This section searches 10 crystals with the Heusler structure for a density of 9.42 g/cm³ within 0.10 g/cm³, calculating one candidate at a time with LDA in CP2K.

The mean atomic mass of each candidate is already known and is listed in the following table.

```
candidate,mean atomic mass (u)
LaTlHg2,186.1
MnNi2Sb,73.5
ZrAlCu2,61.3
VAlFe2,47.4
InNi2Ag,85.0
YCdAg2,104.3
TiInCu2,72.4
ZnNi2Ge,63.8
Ti2AlMo,54.7
YInCu2,82.7
```

In earlier results for crystals with the Heusler structure, the mean atomic mass and the density mostly rise together, a higher mean atomic mass corresponding to a higher density. This trend directs the search.

For InNi2Ag, the first candidate, the calculation gives 10.30 g/cm³.

Since the value is too high, the search moves to a lower mean atomic mass and takes ZnNi2Ge (63.8 u), which yields 9.32 g/cm³.

Since this crystal matches the target of 9.42 g/cm³, the search concludes with it.